The question is at which thickness of a film with (110) faces the band gap of HfSiO4 (I4_1/amd) reaches 5.68 eV, within 0.03 eV. I answer it with HSE06@PBE calculations in GPAW 26.7.0. These values use structures that I first relax with PBE. Keep in mind that the setup allows 4.7, 7, 9.4 and 11.7 Å and nothing else.

I start at 7 Å and get 5.96 eV. Too high so far, and one point does not show which way to move. A second run at 11.7 Å gives 6.27 eV. That step takes me further from the target. I go the other way to 4.7 Å and get 5.68 eV. This lies within the tolerance, so I stop the search.